## Matching a given band gap among crystals that contain nitrogen

The band gap of 8 crystals that contain nitrogen is calculated one candidate at a time, with PBE+D2 in Quantum ESPRESSO, until one comes within 0.1 eV of 2.5 eV.

Earlier calculations give the following values of mean nearest-neighbour distance for the candidates.

```
candidate	structure	mean nearest-neighbour distance (Å)
BN	zinc blende	1.564
Al3InN4	P-43m	1.947
TiBrN	Pmmn	2.202
Y2ScInN4	I-4m2	2.320
Al3As2N	P3m1	2.174
ZrN	rock salt	2.295
InAlN2	P-4m2	1.984
SrTiN2	P4/nmm	2.065
```

For crystals that contain nitrogen, a larger mean nearest-neighbour distance has in earlier results usually been accompanied by a smaller band gap. The next candidate was selected accordingly.

The first candidate is InAlN2, with a calculated band gap of 1.1 eV. The value falls short of the target. The next candidate therefore has a smaller mean nearest-neighbour distance: Al3InN4, at 1.947 Å, which gives 2.5 eV. This crystal is therefore the one sought.